The surface energy of 11 films with (10-10) faces is computed candidate by candidate at the PET-OMAD-S level in UPET until a value of 2.442 J/m² within 0.100 J/m² is obtained. The mean nearest-neighbour distance of each candidate, as known from earlier calculations, is listed in the following table.

```json
[
  {"candidate": "CaHgSb(10-10)", "crystal structure": "P-62m", "film": "6.9 Å", "mean nearest-neighbour distance (Å)": 3.05},
  {"candidate": "Hf2S(10-10)", "crystal structure": "P6_3/mmc", "film": "8.7 Å", "mean nearest-neighbour distance (Å)": 2.54},
  {"candidate": "ZrTa2C3(10-10)", "crystal structure": "P-3m1", "film": "8.3 Å", "mean nearest-neighbour distance (Å)": 2.10},
  {"candidate": "Zr2AlN(10-10)", "crystal structure": "P6_3/mmc", "film": "8.4 Å", "mean nearest-neighbour distance (Å)": 2.34},
  {"candidate": "TaNb3V2N6(10-10)", "crystal structure": "P-62m", "film": "13.0 Å", "mean nearest-neighbour distance (Å)": 2.08},
  {"candidate": "Hf2CN(10-10)", "crystal structure": "P-3m1", "film": "10.9 Å", "mean nearest-neighbour distance (Å)": 2.24},
  {"candidate": "TiWC2(10-10)", "crystal structure": "R-3m", "film": "5.3 Å", "mean nearest-neighbour distance (Å)": 2.00},
  {"candidate": "CuRu(10-10)", "crystal structure": "R-3m", "film": "3.8 Å", "mean nearest-neighbour distance (Å)": 2.48},
  {"candidate": "HfTaC2(10-10)", "crystal structure": "R-3m", "film": "5.6 Å", "mean nearest-neighbour distance (Å)": 2.07},
  {"candidate": "AlN(10-10)", "crystal structure": "wurtzite", "film": "5.4 Å", "mean nearest-neighbour distance (Å)": 1.80},
  {"candidate": "BaCu4As2(10-10)", "crystal structure": "R-3m", "film": "6.0 Å", "mean nearest-neighbour distance (Å)": 2.48}
]
```

The choice of candidates is guided by earlier results for films with (10-10) faces, in which those with a larger mean nearest-neighbour distance mostly show a lower surface energy.

The first candidate, CaHgSb(10-10), yields a surface energy of 0.488 J/m². The value falls short of the target, so a candidate with a smaller mean nearest-neighbour distance is chosen. For CuRu(10-10) (2.48 Å), 2.402 J/m² is obtained. The target of 2.442 J/m² is thus met by this crystal, and no further candidates were examined.